### Locating the share of As replaced by Sb at which Al4As3P (Cm) attains a prescribed lattice parameter b

We ask what share of As replaced by Sb brings the lattice parameter b of Al4As3P (Cm) to 3.9811 Å, allowing a deviation of 0.0100 Å. The answer is sought through calculations with PET-MAD-S 1.6 in UPET 0.3.1. The calculations, however, can be carried out only at the settings 0, 33.3, 66.7 and 100 %, and the answer must therefore be sought among these values.

A first calculation at 100 % yields 4.2387 Å. The search began at an end of the available settings, where the result proved too high. With every remaining option on the opposite side, the natural next step was 66.7 %, and it produced 4.1430 Å. A linear estimate from the last two results places the target at about 10 %, so the next run is made at 0 %, the closest setting available, and gives 3.9833 Å. That is close enough to 3.9811 Å, so no further run is needed.